Finding the biaxial strain in the (001) plane that gives PbTiO3 (P4mm) the wanted mean nearest-neighbour distance

At what biaxial strain in the (001) plane does PbTiO3 (P4mm) reach a mean nearest-neighbour distance of 2.006 Å, within 0.001 Å? To find out, I run calculations with PBEsol in Quantum ESPRESSO 7.5. Runs are possible only at the following settings: 0, +0.75, +1.5 and +2.25 %.

Starting at 0 %, the calculation gives 1.998 Å. The value so far is too low. Since stretching a crystal usually moves its atoms apart, the next run moves to +1.5 %, which gives 2.014 Å. The straight line through the two latest points crosses the target at roughly +0.75 %. At +0.75 %, the nearest setting, the value is 2.006 Å. That is close enough to the target of 2.006 Å, and the search stops after three runs.